At which pressure does the volume per atom of SrCl2 (fluorite) equal 26.907 Å³, within 0.100 Å³? Calculations with PBE in GPAW settle it. Settings are fixed in advance. They are 0, 1.5, 3 and 4.5 GPa, and runs are possible at these only.

At 0 GPa, the first calculation gives 28.954 Å³. So far the result is too high. Since pressure lowers the volume per atom, the search moves to 1.5 GPa. That run gives 27.841 Å³. The last two runs define a straight line. It meets the target near 2.8 GPa. The run is made at 3 GPa, the nearest setting, and gives 26.913 Å³. That is close enough to 26.907 Å³. No further runs are needed.